### Which of the crystals that contain tin has the wanted formation energy

Among 14 crystals that contain tin, I searched for one with a formation energy of -1.5302 eV/atom, to within 0.1000 eV/atom, calculating candidates one by one with PBEsol in VASP 6.6.1. Below is the mean nearest-neighbour distance of each candidate, taken from earlier calculations.

| candidate | structure | mean nearest-neighbour distance (Å) |
|---|---|---|
| GaAgSn | I4mm | 2.89 |
| MgSnO2 | P-6m2 | 2.24 |
| Mg4HfSnO8 | P2/m | 2.03 |
| Hg4SnS5 | R-3m | 2.71 |
| MgCu2SnS4 | I-4 | 2.32 |
| Na2SnO2 | P2_12_12_1 | 2.15 |
| Tl2Cu2SnS4 | Ibam | 2.50 |
| SrTiSnPbO6 | P4mm | 2.10 |
| Au6HgSn | R-3m | 2.84 |
| Si7GeSn2 | Imm2 | 2.42 |
| Na2CdSnSe3S | Cm | 2.56 |
| Ge2SnPb | R3m | 2.68 |
| Cd4SnS6 | Cc | 2.47 |
| CdSnP2 | P-4m2 | 2.53 |

For crystals that contain tin, earlier results suggest that the formation energy is mostly higher when the mean nearest-neighbour distance is larger. I pick the next candidate with this in mind.

My first calculation is for MgCu2SnS4. The result is -0.6290 eV/atom. The result is too high. Next is Mg4HfSnO8, whose mean nearest-neighbour distance is smaller at 2.03 Å, and it gives -2.7261 eV/atom. The last two results define a straight line that reaches the target at a mean nearest-neighbour distance of about 2.20 Å. Of the candidates not yet calculated, MgSnO2 (2.24 Å) is closest, and its result is -1.5737 eV/atom. I stopped here, since this crystal fits the target of -1.5302 eV/atom.